For Sr2ZnMoO6 (Fm-3m), the task is to find the pressure at which the mean nearest-neighbour distance comes to 2.1022 Å, give or take 0.0010 Å. The runs were done with PBE in CP2K. Keep in mind that we can only run the calculations at 0, 2.5, 5 and 7.5 GPa, so the answer has to be one of those settings.

The first run, at 0 GPa, gives 2.1293 Å. The current result is too high, and pressure usually brings the atoms closer together. Putting those two together, the next setting to try was 5 GPa. It gave 2.1106 Å. If the value changed linearly, the target would be reached near 7.2 GPa. So the next run is at 7.5 GPa, the nearest setting available, giving 2.1023 Å. This result is within the tolerance, which ends the search.